Calculations with revPBE in GPAW are used to find the share of Si replaced by Ge at which SiO2 (P4_12_12) has a band gap of 4.36 eV, within 0.10 eV. These calculations start from structures relaxed with another method, PBE. The set of permitted settings is limited to 0, 25, 50, 75 and 100 %.

The initial run is made at 75 % and gives 3.76 eV. With one result too low and no direction known, the next run goes to 100 %. It gives 3.39 eV. The last two runs define a straight line that meets the target at about 34 %. The nearest possible setting, 25 %, yields 4.82 eV. From the last two runs, a linear estimate places the target at about 49 %. At 50 %, the nearest setting available, the result is 4.39 eV. That lies within the tolerance, which ends the search.